The goal is a band gap of 0.713 eV for WMoS4 (P-6m2), within 0.005 eV. We look for the pressure that gives it. The runs use PBE+D3(BJ) in VASP. There are runs at 0, 0.5, 1 and 1.5 GPa. Those are the only settings we can use.

First try: 0 GPa. That gives 0.815 eV. With the extreme setting yielding an excessive value in the first run, the remaining candidates all lie on a single side. The subsequent calculation at 1 GPa returns 0.745 eV. The last two runs define a straight line. That line reaches the target around 1.46 GPa. So we go to 1.5 GPa, which gives 0.714 eV. This meets the target 0.713 eV within the tolerance. No more runs are needed.